We look for the biaxial strain in its plane that brings the minimum direct gap of Sn4Se3S5 (single layer) to 1.199 eV, to within 0.009 eV, calculating with PBEsol in GPAW. The settings available for the runs were 0, +1.2, +2.4 and +4.8 %, and no others.

We start at +2.4 %, which gives 1.119 eV. Since the value is too low and one run leaves the direction open, we add a run at +1.2 %, giving 1.073 eV.

Going by a straight line through the last two runs, the target lies at about +4.5 %. So the next run is at +4.8 %, the nearest possible setting, which gives 1.195 eV. Since the result now agrees with the target within the tolerance, no further runs are needed.

For reference, every run from this section is collected in the following table, in the order it was carried out.

| strain (%) | minimum direct gap (eV) |
|---|---|
| 2.4 | 1.119 |
| 1.2 | 1.073 |
| 4.8 | 1.195 |